For Ba2SrO3 (P-3m1), the pressure is sought at which the minimum direct gap equals 3.818 eV to within 0.008 eV. The calculations use HSE06@PBE in GPAW. The crystal structures had been relaxed beforehand with a different method, PBE. Runs may be made at 0, 1, 2, 3 and 4 GPa. No other settings are possible.

The first run, at 3 GPa, gives 3.860 eV. This is too high. One run does not show which direction to take, so a second run is made at 1 GPa. It gives 3.944 eV. The last two runs, joined by a straight line, point to about 4.0 GPa. At 4 GPa, the nearest setting available, the result is 3.823 eV. This agrees with the target of 3.818 eV within the tolerance. The search stops.